The task is to pick, from 11 crystals of two elements, a crystal with a Debye temperature of 594.28 K within 20.00 K. We calculate the Debye temperature with r2SCAN in GPAW 26.7.0, one candidate at a time.

The table below lists the volume per atom of each candidate, taken from earlier calculations.

```
candidate           volume per atom (Å³)
TaIr3 (Cu3Au type)                  14.9
Si7Ge (P-43m)                       20.5
TaW (Imma)                          16.9
PtS (rock salt)                     15.8
HgTe (P3_221)                       32.2
LiPd7 (Fm-3m)                       14.7
TaGe (rock salt)                    17.9
MoB3 (R-3m)                          9.1
NbC (WC type)                       11.6
LiSb (P4/mmm)                       21.7
LiI (rock salt)                     27.4
```

Since earlier results for crystals of two elements show that a larger volume per atom mostly goes with a lower Debye temperature, this trend serves as a guide in the search.

For MoB3, the first candidate, the result is 987.63 K.

This is too high, so we turn to a crystal with a larger volume per atom: Si7Ge, with 20.5 Å³. It gives 595.42 K.

This is the crystal that was sought, so the search ends here.